Among 13 crystals that contain zinc, we look for one whose formation energy is -0.484 eV/atom, give or take 0.080 eV/atom, using PBE in CP2K to calculate one candidate after another. The mean atomic masses of all candidates are known from the start:

| candidate | structure | mean atomic mass (u) |
|---|---|---|
| Zr2ZnInNi | Cmmm | 84.3 |
| ZnHgSiS4 | I-4 | 60.3 |
| Zn2RhRu | Heusler | 83.7 |
| Zn6Hg2SeS7 | P3m1 | 68.6 |
| ZnHgSiTe4 | I-4 | 114.9 |
| Mg3ZnO4 | P2_1/m | 25.3 |
| CaZnO2 | P3m1 | 34.4 |
| ZnAlGa | P4mm | 54.0 |
| TaZn2 | P6_3/mmc | 103.9 |
| ZnSiCl6 | R-3 | 38.3 |
| ZnCd3Te2Se2 | P3m1 | 102.0 |
| MgZn4Te4Se | Imm2 | 87.5 |
| ZnSnAsP | R3m | 72.5 |

Among crystals that contain zinc, a higher mean atomic mass has mostly gone with a higher formation energy in earlier results, and the search uses this to pick candidates.

First up is MgZn4Te4Se, which gives -0.645 eV/atom. That is too low, so the next candidate should have a higher mean atomic mass: ZnCd3Te2Se2, at 102.0 u. It gives -0.513 eV/atom. That is close enough to the target to end the search, after two runs, with this crystal.